This memo sets out a search among 9 crystals of space group Amm2 that contain tellurium for a longitudinal speed of sound of 2.642 km/s within 0.090 km/s, calculating one candidate at a time with MACE-MPA-0 in MACE 0.3.16.

The following table gives the known mean atomic mass for every candidate.

```
candidate,mean atomic mass (u)
Cu4Hg2GeSnTe8,116.72
Sc3Hf3FeTe2,109.04
CsRbCa2Y2Te6,103.50
Mg4TeS3,40.12
AlCd2AgTe4,108.76
MgZn3TeS3,55.53
CdAu2GeTe4,136.17
Mg3ZnTeS3,45.26
Mg2Zn2TeS3,50.39
```

Earlier results for crystals of space group Amm2 that contain tellurium show that those with a higher mean atomic mass mostly have a lower longitudinal speed of sound. This guides the choice of candidates.

Starting with AlCd2AgTe4, the longitudinal speed of sound comes out at 3.113 km/s.

Since the value is too high, the search moves to a higher mean atomic mass and takes CdAu2GeTe4 (136.17 u), which yields 2.595 km/s.

The result lies within tolerance of the target of 2.642 km/s, so the search closes with this crystal.